## Searching among crystals of space group I4/mmm that contain germanium for a crystal with a chosen density

Which of 14 crystals of space group I4/mmm that contain germanium has a density of 10.616 g/cm³, to within 0.200 g/cm³? The density is calculated for one candidate after another with PET-OMat-S in UPET. The table gives the known mean atomic mass of every candidate.

```
candidate	mean atomic mass (u)
CeNi2Ge2	81
TiAgGe	76
Hf4Co4Ge7	97
CeMn2Ge2	79
LaPd2Ge2	99
SrCu2Ge2	72
MoGe2	80
Ge3SeS2	60
GdTiGe	93
Mg8SiGe2Sn	41
HfAgGe	120
ZrAgGe	91
GdCo2Ge2	84
HfTaGe	144
```

Guiding the choice is a rule from earlier results for crystals of space group I4/mmm that contain germanium: a higher mean atomic mass mostly comes with a higher density.

1. The first candidate is Mg8SiGe2Sn, with a density of 2.943 g/cm³.
2. Since the result is too low, HfAgGe is chosen next for its higher mean atomic mass of 120 u, and it gives 10.812 g/cm³.

That matches 10.616 g/cm³ closely enough, so the search stops after two runs.